The task is to find the biaxial strain in the (111) plane that brings the band gap of BeSe (zinc blende) to 3.714 eV, within 0.020 eV. Calculations with LDA in GPAW answer it. A relaxation with HSE06 provides the crystal structures for these calculations. We restrict the search to -3, -2, -1 and 0 %, since the setup allows runs at these settings only.

Our first run uses −3 % and returns 3.263 eV.
Because the first run starts at the end of the available range and falls short of the target, the search continues only on the remaining side. Setting −2 % follows and yields 3.418 eV.
A straight line through the last two runs reaches the target at about −0.1 %. The nearest available setting is 0 %, and it gives 3.721 eV.
This is within the tolerance, so the search ends.